Tuning the minimum direct gap of CaSnCl4 (P4/nmm) by varying the pressure

The question is at which pressure the minimum direct gap of CaSnCl4 (P4/nmm) reaches 3.017 eV, within 0.008 eV. I answered it with LDA calculations in PySCF. Before these calculations, the structures had been relaxed with rev-vdW-DF2. Only 0, 1, 2, 3 and 4 GPa are available as settings for the runs.

I started at 1 GPa, which gives 2.992 eV. The value is below the target. With a single point the direction is unknown, so I tried 2 GPa next, which gives 2.916 eV. The last step went the wrong way, so the next run is at 0 GPa, on the other side. It gives 3.012 eV. That meets the target within the tolerance, and the search ends there.